This search looks for the biaxial strain in the (0001) plane that brings the strain normal to the plane of WMo3C4 (P6_3/mmc) to 1.380 % (tolerance 0.100 %). Calculations use LDA in SIESTA 5.4.2. The available settings are limited to -2.4, -1.2, +1.2 and +2.4 %, and the answer must be sought among these.

The first run, at +2.4 %, gives −1.296 %.

−1.2 % is the next setting to try, since the current value is too low and a crystal that is stretched in a plane usually gets thinner across it. It comes out at 0.669 %.

Going by a linear estimate, about −2.5 %. The nearest setting is −2.4 %, giving 1.342 %.

That matches 1.380 % within the tolerance. Search finished.